The question is at which biaxial strain in the (100) plane the mean nearest-neighbour distance of Co2Ni2Si3Ge (Pm) reaches 2.2860 Å, within 0.0006 Å. I answered it with MACE-MPA-0 calculations in MACE 0.3.16. We can only run the calculations at -4.5, -3, -1.5 and 0 %.

Run one, at 0 %: 2.2959 Å. The value so far is too high. Since stretching a crystal usually moves its atoms apart, the next run was -3 %, which gave 2.2857 Å. That is close enough to 2.2860 Å, so no further runs are needed. An interpolation between the runs places exactly 2.2860 Å at about -2.91 %.